We want to find the pressure at which GeBi4Te7 (P-3m1) has a volume per atom of 32.03 Å³, give or take 0.20 Å³. To find it, we run rVV10 calculations in the unnamed code. The available settings are limited to 0, 2, 4 and 6 GPa.

The first calculation is done at 0 GPa. It comes out at 34.77 Å³. Our current value is too high, and pressure lowers the volume per atom. The search therefore moves to 2 GPa, which gives 33.13 Å³. Drawing a straight line through the last two results, we expect the target near 3.3 GPa. We take the closest available setting, 4 GPa, and get 31.89 Å³. That is within the tolerance, so the search ends here.